We looked for the pressure at which the density of GaBAsN (P-6m2) comes to 4.33 g/cm³, give or take 0.01 g/cm³. All runs were done with PBE+D3(BJ) in SIESTA. Keep in mind that results exist only at 0, 0.5, 1, 1.5 and 2 GPa.

A first calculation at 0 GPa comes out at 4.12 g/cm³. The value so far is too low. Since pressure raises the density, the next setting to try is 1 GPa, which gives 4.26 g/cm³. The last two points, joined by a straight line, hit the target at about 1.50 GPa. At 1.5 GPa, the nearest setting on offer, the result is 4.33 g/cm³. That result is within the tolerance, which ends the search.

All runs mentioned so far are collected below, in the order they were carried out.

| pressure (GPa) | density (g/cm³) |
|---|---|
| 0 | 4.12 |
| 1 | 4.26 |
| 1.5 | 4.33 |